## Selecting crystals of space group R3m that contain selenium by band gap

Which of 13 crystals of space group R3m that contain selenium has a band gap of 1.540 eV, within 0.050 eV? The band gap is calculated with PBEsol in FLEUR, one candidate at a time. The crystal structures were relaxed beforehand with PBE.

Known values of mean atomic mass for all candidates:

| candidate | mean atomic mass (u) |
|---|---|
| InCuSeS | 72.35 |
| Cd5Se2S3 | 81.62 |
| ZnCdSeS | 72.21 |
| Mg4CdSe5 | 60.45 |
| ZnCd2HgSe2S2 | 89.11 |
| Zn2TeSe | 84.33 |
| CoPtSeO | 87.25 |
| ZnCdSe2 | 83.93 |
| MgHgTeSe | 107.87 |
| ZnCdTeSe | 96.09 |
| CdHgTeSe | 129.89 |
| Zn2SeS | 60.45 |
| MgPbSeS | 85.63 |

In earlier results for crystals of space group R3m that contain selenium, those whose mean atomic mass is higher mostly have a smaller band gap. The selection follows this rule, restricted to crystals of space group R3m that contain selenium.

A first calculation for ZnCdTeSe yields 0.519 eV.

The result falls short of the target. Next is Mg4CdSe5, whose mean atomic mass is lower at 60.45 u, and it gives 1.515 eV.

This crystal is the one sought, and the search ends after two runs.